The longitudinal speed of sound of crystals that contain oxygen and the choice of a candidate

Which of 11 crystals that contain oxygen has a longitudinal speed of sound of 6.366 km/s, within 0.100 km/s? The longitudinal speed of sound is calculated with SevenNet-l3i5+D3(BJ) in SevenNet, one candidate at a time.

Known values of the mean atomic mass for the candidates are as follows.

| candidate | structure | mean atomic mass (u) |
|---|---|---|
| ScAlIn2O6 | R3 | 39.76 |
| SrTi2PbO6 | Amm2 | 48.65 |
| Sc2AlInO6 | P-6m2 | 32.77 |
| Mg2ZnO3 | P2_1/m | 27.00 |
| TaBi2AsO8 | P2/c | 66.82 |
| SiGeSn2O8 | I-4m2 | 38.84 |
| CaMg4O5 | Immm | 21.73 |
| Cr2CuAgO4 | C2/m | 42.43 |
| ScInO3 | R3c | 41.55 |
| Ti2GeO6 | C2 | 29.37 |
| LuNbSi2O8 | I-4m2 | 37.67 |

Earlier results for crystals that contain oxygen show that those with a higher mean atomic mass mostly have a lower longitudinal speed of sound. This guides the choice of candidates.

1. Starting with LuNbSi2O8, the result is 7.806 km/s.
2. The result exceeds the target, so the search turns to a higher mean atomic mass. With SrTi2PbO6, whose mean atomic mass is 48.65 u, the value is 5.568 km/s.
3. The last two results, joined by a straight line, point to a mean atomic mass near 44.73 u. The closest remaining candidate, Cr2CuAgO4 (42.43 u), gives 5.573 km/s.
4. The value lies below the target. The next candidate has a lower mean atomic mass: SiGeSn2O8, at 38.84 u, which gives 7.265 km/s.
5. A straight line through the last two results puts the target at a mean atomic mass of about 40.75 u. Of the candidates left, ScInO3 comes nearest (41.55 u), and it gives 6.753 km/s.

The search ends here without a match. On the results so far and the rule guiding the search, the sought crystal should have a mean atomic mass between 41.55 u and 42.43 u, but none of the untried candidates falls in that range. The nearest result was that of ScInO3, at 6.753 km/s.